Search among crystals that contain selenium for a target Young's modulus

Which of 9 crystals that contain selenium has a Young's modulus of 67.0 GPa, within 1.0 GPa, is determined with PBE+D3(BJ) in the unnamed plane-wave code, the Young's modulus being calculated for one candidate at a time.

For each candidate, the formation energy from earlier calculations is shown in the table.

| candidate | structure | formation energy (eV/atom) |
|---|---|---|
| Zn3CdSe4 | I-42m | -0.45 |
| HfSe2 | Pa-3 | -1.04 |
| Nb2Se3SBr4 | Cm | -0.91 |
| ZrTiSe4 | P-3m1 | -1.21 |
| Ti2Se3S | P3m1 | -1.20 |
| ZnBeTeSe | Pmm2 | -0.30 |
| GeSn2Se6 | P-31m | -0.29 |
| In6Te2Se3S | Cm | -0.42 |
| Al4TeSe2S | P3m1 | -0.59 |

For crystals that contain selenium, a higher formation energy has mostly been found together with a lower Young's modulus. The next candidate is chosen on this basis.

1. A Young's modulus of 45.3 GPa is obtained for the first candidate, Zn3CdSe4.
2. Too low a value is obtained, so the search moves to a lower formation energy. For Nb2Se3SBr4, with -0.91 eV/atom, the result is 40.2 GPa.
3. The result for Nb2Se3SBr4 moved away from the target, against the rule of thumb, so the formation energy is not all that counts. The search is continued. As the value is too low, ZrTiSe4 is calculated next, its formation energy being lower at -1.21 eV/atom. The result is 67.5 GPa.

The target is met by this crystal, so no further candidates are examined.